Using SevenNet 0.13.0 with SevenNet-0, we screen 15 crystals that contain mercury one by one for a maximum zone-centre phonon frequency without LO shift of 278.1 cm⁻¹ within 20.0 cm⁻¹. For guidance, the mean atomic mass of each candidate is listed:

```
candidate,mean atomic mass (u)
HgPtPb4 (I422),204.1
FeHgPt2 (P4/mmm),161.6
GaHgSn2O6 (R3),60.4
ZnHgTeS (R3m),106.4
Mg3HgSe2S2 (P3m1),61.9
TiHgN2 (P3m1),69.1
Zn4HgS5 (R3m),62.2
HgSbTe2 (P-6m2),144.4
NiHgPb4 (I422),181.3
Hg2SeS (Cm),128.1
ZnCd2HgS4 (P3m1),77.4
Cd3HgSeS3 (P3m1),89.1
LuHgSn (half-Heusler),164.8
CdHgTeS (R3m),118.2
ZnBeHg2Te4 (Pmm2),123.2
```

For crystals that contain mercury, earlier results link a higher mean atomic mass mostly to a lower maximum zone-centre phonon frequency without LO shift. This guides the selection. The first candidate, HgPtPb4, gives 122.9 cm⁻¹. To raise the result, the next candidate has a lower mean atomic mass: LuHgSn at 164.8 u, yielding 121.1 cm⁻¹. LuHgSn departs from the expected trend, moving away from the target. Factors beyond the mean atomic mass matter, and the search continues. To raise the result, the next candidate has a lower mean atomic mass: Hg2SeS at 128.1 u, yielding 244.8 cm⁻¹. The linear estimate is a mean atomic mass of about 118.2 u. CdHgTeS, whose mean atomic mass is 118.2 u, comes nearest and gives 227.4 cm⁻¹. Contrary to the rule of thumb, CdHgTeS moved the result away from the target. The mean atomic mass alone does not decide, and the search goes on. Since the value lies below the target, we turn to ZnHgTeS, whose mean atomic mass is lower at 106.4 u. It gives 251.7 cm⁻¹. A linear estimate places the target near a mean atomic mass of 93.6 u. The closest remaining candidate, Cd3HgSeS3 at 89.1 u, yields 265.9 cm⁻¹. The search stops here: this is the crystal sought.